At which thickness of a film with (100) faces does the minimum direct gap of GeO2 (rutile) come to 4.240 eV, within 0.040 eV? Calculations with HSE06@PBE in GPAW 26.7.0 answer this. All calculations used structures that had been relaxed beforehand with PBE. Calculations can be run only at the following settings: 4.5, 6.7, 9 and 11.2 Å.

Starting at 6.7 Å, the calculation gives 3.846 eV. This is too low, and one run alone does not show which way to go, so a second run is made at 9 Å. It gives 3.600 eV. The last step went the wrong way, so the next run is at 4.5 Å, on the other side. It gives 4.230 eV. This meets the tolerance, and no further runs are needed.